LiBS2 (P3m1) and its volume per atom: a scan of strain along [0001] under uniaxial stress

The aim is to find the strain along [0001] under uniaxial stress at which the volume per atom of LiBS2 (P3m1) reaches 15.263 Å³, to within 0.020 Å³. This is determined from calculations with SevenNet-l3i5 in SevenNet 0.13.0. Runs can be carried out at -2, -1, 0, +1 and +2 %, and nowhere in between.

Starting at 0 %, the result is 15.044 Å³. At this stage the result is too low. It is known that stretching a crystal usually gives it more volume, so the search moved to +1 %, which gave 15.157 Å³. On a linear estimate from the two latest runs, the target lies near +1.9 %. The nearest setting is +2 %, giving 15.273 Å³. The target is met at +2 %, where the value is 15.273 Å³. The search took three runs.